My aim is a crystal among 12 crystals that contain cadmium with a bulk modulus of 126.58 GPa, give or take 4.00 GPa. I run MACE-MPA-0 calculations in MACE for one candidate after another.

Earlier calculations already provide the mean nearest-neighbour distance of each candidate. I list these values here.

\begin{tabular}{lr}
\hline
candidate & mean nearest-neighbour distance (Å) \\
\hline
CdPdO2 (P4/mmm) & 2.16 \\
Mg3CdO4 (Pm-3m) & 2.22 \\
Zn5CdSe4S2 (R3) & 2.44 \\
Mg2ZnCdSe4 (Cm) & 2.56 \\
CdZnS2 (P3m1) & 2.42 \\
Cd2TeSe (P3m1) & 2.75 \\
EuLu3Cd2Hg2 (P-4m2) & 3.19 \\
Cd2AsI (R-3m) & 2.93 \\
CaCdPtSn (Amm2) & 2.83 \\
Cd4Te2SeS (P3m1) & 2.72 \\
LiGa2Cd (P2/m) & 2.83 \\
MgCdTe2 (I-42d) & 2.84 \\
\hline
\end{tabular}

For crystals that contain cadmium, the bulk modulus is mostly lower where the mean nearest-neighbour distance is larger, according to earlier results. This guided my choice.

The first calculation, for LiGa2Cd, gives 36.67 GPa.

The value is below the target. I therefore chose Mg3CdO4, with its smaller mean nearest-neighbour distance of 2.22 Å, and got 141.05 GPa.

From a linear estimate over the last two runs, the mean nearest-neighbour distance should be about 2.30 Å. The closest remaining candidate is CdZnS2 at 2.42 Å, which gives 57.45 GPa.

The search ends here without a match. Going by my results and the rule that guided the search, the wanted crystal should have a mean nearest-neighbour distance from 2.22 Å to 2.42 Å. None of the untried candidates lies in that interval. The nearest I came was 141.05 GPa, for Mg3CdO4.